At what pressure does the elastic constant C44 of Al2O3 (R-3c) come to 150.3 GPa? A result within 0.6 GPa is accepted, and each run is made with PET-OMAD-S in UPET. It is assumed that runs are possible at 0, 1.5, 3, 4.5 and 6 GPa and at no other settings.

A first run is made at 0 GPa, and a value of 144.0 GPa is obtained. The first run was made at the extreme setting, and the value obtained is too low. Only settings on one side remain, so 3 GPa is taken next. It gives 150.2 GPa. The target of 150.3 GPa is thus met within the tolerance, and the search is complete after two runs.